The question: which of 9 crystals that contain sulfur has a density of 8.4 g/cm³, within 0.2 g/cm³? The density is calculated with PBEsol in the unnamed code, one candidate at a time.

We already know the mean atomic mass of every candidate. It is listed below:

```
candidate,structure,mean atomic mass (u)
GeS,GeS type,52
MgS,I4mm,28
ZrSiS,P4/nmm,50
Li2S,antifluorite,15
Nb2CS,P6_3/mmc,57
BaS,Imm2,85
HgS,P3_221,116
RbLiZnS2,I-4m2,44
MoS2,R-3m,53
```

Earlier results for crystals that contain sulfur show a trend. Those with a higher mean atomic mass mostly have a higher density. We use this to guide the choice.

The first candidate is MoS2. Its density comes out as 5.2 g/cm³. The result is too low. BaS has a higher mean atomic mass, namely 85 u. It comes out at 3.4 g/cm³. The result for BaS moved away from the target, against the rule of thumb. So the mean atomic mass is not all that counts. The search continues. We are below the target. We pick a crystal with a higher mean atomic mass. That is HgS, with 116 u, and it gives 8.3 g/cm³. This crystal is the one sought. The search took three runs.